### Matching a required effective electron mass within a set of crystals that contain tellurium

Search over 9 crystals that contain tellurium for an effective electron mass of 0.229 mₑ, to within 0.010 mₑ. Calculations: revTPSS in VASP, one crystal at a time. Previously calculated band gap per candidate:

| candidate | structure | band gap (eV) |
|---|---|---|
| Li2ZrTeO6 | R3 | 3.216 |
| WTeO6 | P4mm | 0.736 |
| Sr2ZnTeO6 | Fm-3m | 1.386 |
| Be4Te3Se | P-43m | 2.000 |
| Cd4Te3Se | P-43m | 0.752 |
| Zn4Te3Se | P-43m | 1.277 |
| Cd3TeSeS | Imm2 | 0.682 |
| SrCaTeS | R3m | 1.564 |
| ZnCdTe2 | R3m | 0.926 |

Within crystals that contain tellurium, earlier results suggest that a larger band gap mostly means a larger effective electron mass. Candidates picked with that in mind.

The first crystal calculated is Zn4Te3Se, giving 0.104 mₑ. Going to a larger band gap because the value is too low: Be4Te3Se, band gap 2.000 eV, result 0.360 mₑ. Linear estimate from the last two results: target near a band gap of 1.630 eV. Closest remaining candidate is SrCaTeS (1.564 eV). Result: 0.378 mₑ. This went the wrong way. SrCaTeS does not follow the rule, so there is more to it than the band gap. Search continues. Going to a smaller band gap because the value is too high: Sr2ZnTeO6, band gap 1.386 eV, result 0.231 mₑ. This is the crystal sought (target 0.229 mₑ). Search stopped after four runs.